# Picking a crystal by volume per atom among crystals that contain germanium

Here's a search through 10 crystals that contain germanium for a volume per atom of 15.525 Å³ (tolerance 0.400 Å³). Each volume per atom is a MACE-MPA-0 calculation in MACE, done one candidate at a time. The table lists the mean atomic mass of each candidate, which was known beforehand:

```
candidate              structure  mean atomic mass (u)
ZrGeO4                        Pc                  38.0
Ni3PdSi3Ge                    Pm                  54.9
GeSnSb2Te5                    Cm                 119.2
GeC                      WC type                  42.3
Sc5Ge3                  P6_3/mcm                  55.3
GaFe6Ge2                   P-62m                  61.1
Li2Sc2SiGe3O12                P1                  27.1
Li4Cu2GeSb                 P-4m2                  43.7
SrGeS3          cubic perovskite                  51.3
Ta3Si2Ge4                     C2                  98.8
```

The earlier results for crystals that contain germanium point to a trend: a higher mean atomic mass mostly goes along with a larger volume per atom. That's what guides the choice here. The first calculation is for GaFe6Ge2. It gives 12.591 Å³. Too low. Moving to a higher mean atomic mass, the next candidate is Ta3Si2Ge4 (98.8 u), which gives 15.539 Å³. It's within the tolerance, so this is the one. Total: two runs.